Pressure and the density of NaInGeS4 (P6_3)

The task is to locate the pressure for which the density of NaInGeS4 (P6_3) equals 3.017 g/cm³, with a tolerance of 0.040 g/cm³. All runs use PBE in GPAW 26.7.0. Because the runs were restricted to 0, 2, 4 and 8 GPa, intermediate settings are not considered here.

A first calculation is made at 0 GPa and gives 2.633 g/cm³. As the result is too low and pressure raises the density, the search moves to 2 GPa. That run gives 2.861 g/cm³.

The last two runs, joined by a straight line, point to roughly 3.4 GPa. Since 4 GPa is the nearest setting available, it is calculated next and gives 3.043 g/cm³. Since the target of 3.017 g/cm³ is met within the tolerance, the search stops here.